Here we search for the pressure that gives ZnIn2Te4 (I-4) a mean nearest-neighbour distance of 2.69 Å, within 0.01 Å. Each run is a calculation with PBEsol in the unnamed code. For this question, the runs are limited to 0, 1.5, 3 and 6 GPa. Other settings cannot be computed here.

The calculation at 6 GPa comes first and gives 2.62 Å. The value so far is too low. Since pressure usually brings the atoms closer together, the next run uses 1.5 GPa, and it gives 2.67 Å. The linear estimate from the last two runs is about -0.3 GPa. The closest setting we can use is 0 GPa, which gives 2.69 Å. With 2.69 Å at 0 GPa, we have reached the target of 2.69 Å, after three runs.